Take GeO2 (rutile). We change its share of Ge replaced by Ti until the volume per atom is 10.467 Å³, within 0.050 Å³. The calculations are PBE, done in GPAW 26.7.0. There are runs at 0, 25, 50, 75 and 100 %. Those are the only settings we can use.

We start at 100 %. The result is 10.692 Å³. With the extreme setting yielding an excessive value in the first run, the remaining candidates all lie on a single side. The subsequent calculation at 50 % returns 10.261 Å³. Draw a straight line through the last two runs. It hits the target at about 74 %. The nearest setting we can use is 75 %, and it gives 10.479 Å³. That result falls inside the tolerance. The search ends here, with three runs in total.

The table below lists every run described so far. They appear in the order in which they were done.

```
share replaced (%)  volume per atom (Å³)
100                               10.692
50                                10.261
75                                10.479
```